Goal: find the biaxial strain in the (100) plane at which the strain normal to the plane of MgZnO2 (I-42d) is -0.85 %, give or take 0.20 %. The calculations are done with PBEsol in VASP. Runs can only be done at the following settings: -1, -0.5, +0.5 and +1 %.

The first run, at -1 %, gives 1.51 %. The value so far is too high. Since a crystal that is stretched in a plane usually gets thinner across it, the next setting to try is +0.5 %, and it gives -0.79 %. With that, the result is inside the tolerance and no further runs are needed.